For AlN (wurtzite), the biaxial strain in the (10-10) plane is varied until the band gap equals 4.05 eV within 0.01 eV. Each run is a PBEsol calculation in VASP. Runs are available only at the following settings: -1.6, -0.8, 0, +0.8 and +1.6 %.

Starting at +1.6 %, the calculation gives 3.98 eV. Result of the first run, made at an extreme setting: too low. This leaves settings on one side only. 0 % is run next and gives 4.11 eV. A straight line through the last two runs reaches the target at about +0.74 %. The nearest available setting is +0.8 %, which gives 4.05 eV. This is within tolerance of the target, and the search ends.

For reference, the runs described above are tabulated here in chronological order.

```
strain (%)  band gap (eV)
1.6                  3.98
0                    4.11
0.8                  4.05
```